Candidate search for a given minimum direct gap among crystals that contain germanium

Among 15 crystals that contain germanium, one with a minimum direct gap of 2.209 eV ± 0.100 eV is sought. Each candidate is calculated in turn, using LDA in VASP 6.6.1. Structures: relaxed with PBEsol prior to these calculations.

Known mean atomic mass for all candidates:

| candidate | mean atomic mass (u) |
|---|---|
| Ti2GeSnO8 (Immm) | 35 |
| Si3Ge (Cm) | 39 |
| SiGe3 (Cm) | 61 |
| Ge2SnSe3 (Cm) | 83 |
| SiGe5N8 (Pm) | 36 |
| SiGeO4 (Cmmm) | 27 |
| Si3Ge (Pmm2) | 39 |
| GeSe (R3m) | 76 |
| WGeO5 (I4mm) | 48 |
| Si2Ge3Sn (Imm2) | 65 |
| Cd4GeS6 (Cc) | 65 |
| Sc2GeTe2Se2 (Imm2) | 82 |
| SrTi2GeO6 (P4/mmm) | 35 |
| ZnSi2GeO7 (C2) | 28 |
| SiGe3O8 (C2/m) | 31 |

Guide for the choice: in earlier results on crystals that contain germanium, those with a higher mean atomic mass mostly had a smaller minimum direct gap. The first candidate is Ti2GeSnO8, with a minimum direct gap of 1.458 eV. Below target. SiGeO4, whose mean atomic mass is lower at 27 u, gives 3.099 eV. Linear estimate: target at mean atomic mass ≈ 31 u. The closest remaining candidate, SiGe3O8 at 31 u, gives 2.273 eV. This crystal matches the target of 2.209 eV. The search ends after three runs.